## Crystals of space group P-42m that contain oxygen selected by their band gap

Using PBE in VASP, we calculate the band gap of 14 crystals of space group P-42m that contain oxygen one at a time until one reaches 0.77 eV, within 0.10 eV.

Earlier calculations give the formation energy of each candidate, as listed in the following table.

| candidate | formation energy (eV/atom) |
|---|---|
| LiAgO | -0.906 |
| NaSrLaTi4PbO12 | -2.887 |
| NaAgO | -0.638 |
| ZrHf2SnO8 | -2.993 |
| NaLaTi4Pb2O12 | -2.673 |
| ZrHf2TiO8 | -3.373 |
| ZrTiGe2O8 | -2.241 |
| CaZnCd2O4 | -1.555 |
| InAgO | -0.264 |
| NaSr2LaTi4O12 | -3.103 |
| Zr3HfO8 | -3.445 |
| NaCa2LaTi4O12 | -3.097 |
| ZrHf2GeO8 | -3.047 |
| BaSr3Sn4O12 | -2.195 |

Earlier results give a useful pointer here: among crystals of space group P-42m that contain oxygen, those with a higher formation energy tend, in most cases, to have a smaller band gap.

1. We begin with ZrHf2SnO8, for which the calculation gives 3.82 eV.
2. This is too high, so a crystal with a higher formation energy is chosen next: NaAgO, with a formation energy of -0.638 eV/atom. It gives 0.68 eV.

Since this result falls within the tolerance, this is the crystal that was sought, found after two runs.